Calculations with r2SCAN+D3(BJ) in VASP are used to determine the volume per atom at which the band gap of GaN (zinc blende) equals 2.54 eV, within 0.04 eV. Only a limited set of settings is available for the calculations, namely 10.757, 10.986, 11.215, 11.673 and 12.131 Å³.

First, the calculation is carried out at 12.131 Å³. The result is 1.73 eV. A result that is too low was obtained at the extreme setting used first. Hence only the settings on the remaining side need be considered. With 11.215 Å³, the value 2.25 eV is found. A straight line through the last two runs reaches the target at about 10.70 Å³. The nearest available setting is 10.757 Å³, which gives 2.53 eV. The required value, 2.54 eV, is reproduced within the tolerance, and the search is concluded.